The task is to find the biaxial strain in the (100) plane at which the volume per atom of LaVO4 (I4_1/amd) reaches 15.303 Å³, within 0.030 Å³. Calculations with PBE in GPAW answer this. Calculations are available only at -1, 0, +1 and +2 %.

The search starts at 0 %. The result is 15.517 Å³. A result that is too high calls for a change of setting. The change is chosen because stretching a crystal usually gives it more volume. −1 % is taken next. It yields 15.300 Å³. The target of 15.303 Å³ is reached within the tolerance. The search ends after two runs.